Exercise: the volume per atom of CuBr (zinc blende) as a function of the pressure

The task in this exercise is to find the pressure that brings the volume per atom of CuBr (zinc blende) to 22.23 Å³, to within 0.04 Å³, using r2SCAN as implemented in GPAW. Calculations are available only at the following settings: 0, 0.5, 1, 1.5 and 2 GPa.

We begin at 2 GPa and obtain 22.07 Å³. So far the result is too low. We know that pressure lowers the volume per atom. Following that, the next run uses 1 GPa and yields 22.46 Å³.

The linear estimate from the last two runs is about 1.59 GPa. Taking the nearest setting, 1.5 GPa, we find 22.26 Å³. Here the result meets the target within the tolerance, and the search is complete after three runs.

All of the runs discussed in the steps above are summarised in the table that follows, in the order they were made.

```
pressure (GPa)  volume per atom (Å³)
2                              22.07
1                              22.46
1.5                            22.26
```